The aim was to identify which of 10 crystals that contain palladium had a formation energy of -2.10 eV/atom within 0.06 eV/atom. Candidates were calculated one after the other with PBE+U in VASP 6.6.1. Earlier calculations had provided the volume per atom for every candidate, as summarised in the following table.

```
candidate            volume per atom (Å³)
Ni3PdF8 (R-3)                       11.13
EuZn2AlPd2 (P6/mmm)                 18.75
Eu2Pd5Sn4 (Cmce)                    23.49
SrGd2Pd6P6 (Immm)                   17.28
GdPdPb2 (Cmcm)                      26.27
Cr3Fe2PdO8 (C2/m)                   11.40
LiFePdF6 (P-31c)                    12.10
Eu3Pd20Si6 (Fm-3m)                  16.55
MnPd2O4 (I4_1/amd)                  12.48
EuGaPd2 (Pnma)                      20.25
```

The selection relied on a trend observed earlier for crystals that contain palladium: where the volume per atom was larger, the formation energy was mostly higher as well.

1. First, -0.39 eV/atom was obtained for GdPdPb2.
2. This result was too high, so a crystal with a smaller volume per atom was taken next: MnPd2O4, with 12.48 Å³, gave -1.06 eV/atom.
3. The result exceeded the target, so a candidate with a smaller volume per atom was calculated next. For Ni3PdF8, with 11.13 Å³, the result was -2.06 eV/atom.

This crystal was accordingly the one sought, and no further candidates were examined after three runs.